We ask at which biaxial strain in the (001) plane the mean nearest-neighbour distance of Y2Hf2O7 (Fd-3m) reaches 2.1005 Å, within 0.0010 Å, and answer this with PBEsol calculations in VASP 6.6.1. Runs are available at -3, -2, -1 and 0 % and at no other settings.

The first run, at 0 %, gives 2.1079 Å. The value so far is too high. Since stretching a crystal usually moves its atoms apart, the next run moved to -1 %, which gave 2.1004 Å.

This is close enough to 2.1005 Å to satisfy the tolerance, and the search stops at this point. By interpolation between the runs, the setting for exactly 2.1005 Å is about -0.99 %.